Among 12 crystals that contain aluminium, which one reaches a minimum direct gap of 1.8 eV within 0.1 eV? The minimum direct gap is calculated for a single candidate at a time, using WC in FLEUR MaX-R8.1. All structures used here had first been relaxed with r2SCAN.

Each candidate comes with a known mean atomic mass, as listed below.

<table>
<tr><th>candidate</th><th>mean atomic mass (u)</th></tr>
<tr><td>LaAlO3 (Imma)</td><td>42.8</td></tr>
<tr><td>AlIn2P3 (P3m1)</td><td>58.3</td></tr>
<tr><td>ScAlN2 (Pmmn)</td><td>25.0</td></tr>
<tr><td>AlIn2N3 (P3m1)</td><td>49.8</td></tr>
<tr><td>TiMnAlPt (F-43m)</td><td>81.2</td></tr>
<tr><td>CaAl2C2 (P-3m1)</td><td>23.6</td></tr>
<tr><td>AlN (R3m)</td><td>20.5</td></tr>
<tr><td>YAlN2 (C2/m)</td><td>36.0</td></tr>
<tr><td>GaAlP2 (P3m1)</td><td>39.7</td></tr>
<tr><td>LiAlTe2 (P3m1)</td><td>72.3</td></tr>
<tr><td>ScAl2InN4 (P2/m)</td><td>33.7</td></tr>
<tr><td>La2ScAlO6 (P4/mmm)</td><td>44.6</td></tr>
</table>

Earlier results for crystals that contain aluminium show that those with a higher mean atomic mass mostly have a smaller minimum direct gap, and we use this to guide the choice.

The first candidate is AlN, and its minimum direct gap comes out as 4.2 eV.

Too high, so we move to a higher mean atomic mass and try AlIn2P3 (58.3 u). Its result is 1.1 eV.

The straight line through the last two results meets the target at a mean atomic mass of about 49.8 u, so AlIn2N3, with 49.8 u, comes next. It gives 0.3 eV.

The result for AlIn2N3 moved away from the target, against the rule of thumb, so the mean atomic mass is not all that counts. We carry on with the search. To bring the result up, we choose ScAlN2, whose mean atomic mass is lower at 25.0 u. The calculation gives 0.8 eV.

The value is too low. CaAl2C2 has a lower mean atomic mass, namely 23.6 u, so it comes next, giving 1.8 eV.

This is the crystal we were looking for, and the search ends here.